Finding the biaxial strain in the (0001) plane that gives VInO3 (R32) a desired volume per atom

Suppose we need the volume per atom of VInO3 (R32) to be 11.968 Å³, within 0.020 Å³. Calculations with MACE-MPA-0 in MACE 0.3.16 tell us which biaxial strain in the (0001) plane achieves this. Calculations are available only at the following settings: 0, +1.2, +2.4 and +3.6 %.

We begin at 0 % and obtain 11.850 Å³. With the result too low, we can rely on a simple physical fact: stretching a crystal usually gives it more volume. The setting that this suggests next is +1.2 %, and it gives 11.977 Å³. This is close enough to 11.968 Å³ to end the search, which took two runs in total. An interpolation between the runs places the exact value of 11.968 Å³ at roughly +1.11 %.